Problem: from 10 crystals that contain oxygen, find a crystal with a minimum direct gap of 1.95 eV (tolerance 0.07 eV). The minimum direct gap is computed with LDA in SIESTA for one candidate at a time. Values of formation energy, known from earlier calculations, are as follows for each candidate.

```
candidate   structure  formation energy (eV/atom)
LiAu3O2          R-3m                       −0.56
SnPb2O3        P2_1/m                       −1.40
CdTiO3           Pnma                       −2.71
MgSi2O4          Imma                       −2.62
Zn2Ga3InO8       R-3m                       −2.07
Mg4CdO5          Immm                       −2.72
ZnCdSiO4         Imma                       −2.06
Ba3In2O5F2     I4/mmm                       −2.93
LiAlC2O6          R-3                       −2.26
Nb2SbAsO8          P1                       −2.36
```

For crystals that contain oxygen, earlier results suggest that a higher formation energy usually comes with a smaller minimum direct gap, so the choice follows that trend.

The search begins with Nb2SbAsO8, and the result is 1.85 eV.

Since the value falls short of the target, we turn to a crystal with a lower formation energy, MgSi2O4 (−2.62 eV/atom). Its result is 1.93 eV.

Since this value is within the tolerance of the target, the crystal is the one sought, found after two runs.